For ZnPbO2 (P2_1/m), the mean nearest-neighbour distance depends on thickness of a film with (010) faces. Which value gives 1.951 Å, within 0.003 Å? MACE-MPA-0+D3(BJ) calculations in MACE 0.3.16 decide. For this search, the available settings are 5.5, 9.2, 12.9 and 16.5 Å. Values in between cannot be calculated.

We start at 9.2 Å. The result is 1.999 Å. Above target. To learn which way to move, a second run is made at 12.9 Å. It gives 2.011 Å. That step went the wrong way. So 5.5 Å, on the other side, comes next. It gives 1.952 Å. Close enough. The target of 1.951 Å is reached, and the search ends after three runs.